### Which of the crystals that contain lead has the minimum direct gap we need

Here is the search for a minimum direct gap of 1.729 eV, within 0.100 eV, among 12 crystals that contain lead. The minimum direct gap was calculated for one candidate at a time, with HSE06@PBE in GPAW. The structures had already been relaxed with PBEsol before any of these calculations.

The mean atomic mass of every candidate is already known and is listed below.

```
candidate,mean atomic mass (u)
ZnPbS2 (Pmmn),84.17
Hf2SiPbO8 (P3m1),60.02
Mg4Pb4SeS7 (Cm),76.84
PbBr2 (rutile),122.34
WSn3Pb3O12 (R3),71.24
GePb2Te2S (P3m1),129.05
SrPbF4 (P4/mmm),61.80
CsPbBrCl2 (P4/mmm),98.18
LaNbPb2O6 (Amm2),74.22
MgPbSeS (P3m1),85.63
Pb3SeS2 (P31m),127.45
ZrHfPb2O6 (Fm-3m),78.01
```

Within crystals that contain lead, earlier results point to a smaller minimum direct gap for those with a higher mean atomic mass in most cases, so I used that as a guide.

1. The search began with CsPbBrCl2, giving 2.236 eV.
2. Being above the target, this pointed towards a higher mean atomic mass, so I took PbBr2 next, with a mean atomic mass of 122.34 u, and got 3.306 eV.
3. So PbBr2 broke the rule of thumb by moving away from the target, and the mean atomic mass isn't all that matters. The search carries on from here. Since the result is above the target, I picked GePb2Te2S, whose mean atomic mass is higher, at 129.05 u. It came out at 0.838 eV.
4. Drawing a straight line through the two latest results gives about 126.63 u for the mean atomic mass. Pb3SeS2, at 127.45 u, is the nearest of the remaining crystals, and its result was 1.667 eV.

So this is the crystal in question, and the search ended after four runs.